# Finding the pressure that gives Na (bcc) its target Fermi velocity

At which pressure does the Fermi velocity of Na (bcc) come to 11.42 ×10⁵ m/s, within 0.06 ×10⁵ m/s? We answer this with PBEsol runs in Quantum ESPRESSO 7.5. The only settings we can calculate are 0, 2, 4, 6 and 8 GPa.

At 0 GPa the calculation returns 10.64 ×10⁵ m/s.

The first run uses a setting at the edge of the range and falls short. With settings left on one side only, the search moves to 4 GPa, which yields 11.38 ×10⁵ m/s. That is within the tolerance. The search takes two runs in total.